At which biaxial strain in the (100) plane does the volume per atom of AlGa5As2P4 (Cm) reach 20.25 Å³, within 0.05 Å³? We answered this with calculations using PBEsol in VASP 6.6.1. The available runs are restricted to -4.5, -3, -1.5 and 0 %, and intermediate settings were not computed.

We started at 0 %, which gives 20.96 Å³. It is known that stretching a crystal usually gives it more volume. As the value so far is too high, the search turned to -1.5 %, where the result was 20.61 Å³. From a straight line through the two latest points, the target should lie at about -3.0 %. The closest setting, -3 %, gives 20.25 Å³. With this the target of 20.25 Å³ is met within the tolerance, and the search is complete.